# Finding the biaxial strain in the (001) plane that gives LiAlO2 (P4_12_12) a chosen volume per atom

Here we want to know what biaxial strain in the (001) plane brings the volume per atom of LiAlO2 (P4_12_12) to 9.94 Å³, within a tolerance of 0.02 Å³. Each step is a calculation with rigid-ion Morse using LAMMPS. You cannot pick any value you like here. Runs are possible at -1.6, -0.8, 0, +0.8 and +1.6 %, and at no other settings.

To begin, a run at 0 % yields 10.02 Å³.

So far the value is too high. Since stretching a crystal usually gives it more volume, the next setting should lie on the side this points to, so we try -0.8 %. It gives 9.94 Å³.

Since this lies within the tolerance, no further runs are needed.